Reaching a chosen density in GeC (R-3m) by adjusting strain along [0001] under uniaxial stress

For GeC (R-3m), we search for the strain along [0001] under uniaxial stress that yields a density of 5.396 g/cm³, allowing a deviation of 0.006 g/cm³. Each trial is a calculation with GFN1-xTB in tblite. A run is possible at each of -1.2, 0, +1.2 and +2.4 %, and these are the only settings we can use.

The first run, at −1.2 %, gives 5.482 g/cm³. The result up to this point is too high. It is known that stretching a crystal usually lowers its density, so the setting has to be shifted accordingly, and with 0 % the calculation gives 5.439 g/cm³. A straight line through the last two runs reaches the target at about +1.2 %. The nearest available setting is +1.2 %, and there the result is 5.397 g/cm³. This lies within the tolerance of the target, so the search ends here.